At which strain along [1-100] under uniaxial stress does the density of GaInSb2 (P3m1) reach 5.56 g/cm³, within 0.01 g/cm³? We answer this with PET-OMAD-S calculations in UPET. Only the settings -3, -1.5, 0, +1.5 and +3 % are available for runs.

The search begins at 0 %, with a result of 5.63 g/cm³. So far the result is too high. We know that stretching a crystal usually lowers its density. This points to +3 % as the next setting, which gives 5.56 g/cm³. The value is close enough to the target, so the search ends after two runs.